Question: which of 16 crystals that contain lithium has a density of 2.6 g/cm³, within 0.2 g/cm³? Density was calculated one candidate at a time with PBEsol in VASP. Candidates with their known mean atomic mass:

```
candidate      structure  mean atomic mass (u)
Li2Cu2TeSe          P4mm                 57.92
Rb2LiInCl6        P4/mmm                 50.54
NaLiTa2Se6           R32                 86.57
Li2NbBiSe6           R-3                 78.96
LiHF2             I4/mcm                 11.49
LiIn2AgTe4           I-4                106.86
Li4Ti2SiGeO10      P-4m2                 21.34
NaLiCu2Se2          P4mm                 52.49
LiVCuO4             Imma                 26.49
NaLi2TaSe3S           Cm                 60.85
LiDyPd4            F-43m                 99.19
LiInS2          I4_1/amd                 46.47
Li2BC2            I4/mmm                  9.74
Li3PO4             I-42m                 14.47
LiBiS2              R-3m                 70.01
SrLiIn3P4          P-43m                 62.55
```

For crystals that contain lithium, previous results show a trend: higher mean atomic mass, mostly higher density. The choice of candidates follows it. First candidate: NaLiCu2Se2, with a density of 5.0 g/cm³. Too high. Moving to a lower mean atomic mass, I ran Li3PO4 (mean atomic mass 14.47 u) and got 2.5 g/cm³. That is close enough to 2.6 g/cm³ to be within the tolerance, so this crystal is the one sought.